Matching a required mean nearest-neighbour distance of Sr2HfRuO6 (P4/mmm) through the biaxial strain in the (100) plane

For Sr2HfRuO6 (P4/mmm), the biaxial strain in the (100) plane was varied to bring the mean nearest-neighbour distance to 2.1712 Å, within 0.0020 Å. Each run was a SevenNet-0 calculation in SevenNet. The only settings at which runs could be carried out were -2.4, -1.6, -0.8 and 0 %.

The first setting tried was 0 %, and the result was 2.1861 Å. At this point the value was too high. From physics, stretching a crystal usually moves its atoms apart. Following this, -0.8 % was run next and gave 2.1764 Å.

A linear estimate based on the last two runs gave about -1.23 %. The run at the nearest available setting, -1.6 %, gave 2.1669 Å. The results for -1.6 % and -0.8 %, two neighbouring settings, bracketed 2.1712 Å, but neither was close enough. The search therefore ended without a match. -1.6 % was the closest, giving 2.1669 Å, and a straight line between the two points crossed the target near -1.24 %.

Every calculation mentioned so far is shown in the table below, listed in the order in which it was run.

| strain (%) | mean nearest-neighbour distance (Å) |
|---|---|
| 0 | 2.1861 |
| -0.8 | 2.1764 |
| -1.6 | 2.1669 |